Search over shear strain between [110] and [001] for a target mean nearest-neighbour distance in NaTaO3 (cubic perovskite)

Goal: find the shear strain between [110] and [001] at which NaTaO3 (cubic perovskite) has a mean nearest-neighbour distance of 2.155 Å within 0.001 Å, using PBE calculations in Quantum ESPRESSO 7.5. Sampling is restricted to 0, +1.5, +3 and +4.5 %, with nothing in between.

First run: +3 %, giving 2.149 Å.

That is too low, and one run does not show which way to go, so a second run follows at +4.5 %. It gives 2.146 Å.

By a linear estimate, the target lies at about 0.0 %. Running at the nearest setting, 0 %, yields 2.155 Å.

The target of 2.155 Å is met within the tolerance, and the search is complete after three runs.